We have 8 crystals of space group I4/mmm. We want one with a mean nearest-neighbour distance of 1.877 Å, give or take 0.030 Å. Each candidate is calculated in turn, using PBE in VASP 6.6.1.

We already know the mean atomic mass for every candidate. Here it is:

```
candidate   mean atomic mass (u)
SrO2                       39.87
PrAl2Ga2                   66.86
BaFe2As2                   79.77
SrLi2Nb2O7                 33.28
HfNi2Si2                   70.41
ScMn5Sn2C2                 58.11
SnPb4S5                   110.78
Ti2N2O                     27.95
```

Among crystals of space group I4/mmm, a higher mean atomic mass mostly goes with a larger mean nearest-neighbour distance. This guides our choice. We begin with SrLi2Nb2O7. Its calculated mean nearest-neighbour distance is 2.045 Å. Since the value exceeds the target, the next candidate should have a lower mean atomic mass. This is Ti2N2O, at 27.95 u, which yields 1.896 Å. That is our crystal. In total we made two runs.